The target is a density of 6.28 g/cm³ for Ga3AlN4 (R-3m), within 0.01 g/cm³. We calculate with PBE in Quantum ESPRESSO to locate the biaxial strain in the (0001) plane that gives it. Runs are available at -0.75, 0, +0.75 and +1.5 % and at no other setting.

The first run, at 0 %, gives 6.44 g/cm³.

The value so far is too high. Since stretching a crystal usually lowers its density, the search moves to +0.75 %, which gives 6.36 g/cm³.

A straight line through the two latest points meets the target near +1.50 %. At +1.5 %, the closest available setting, we obtain 6.28 g/cm³.

This is within the tolerance, so the search ends.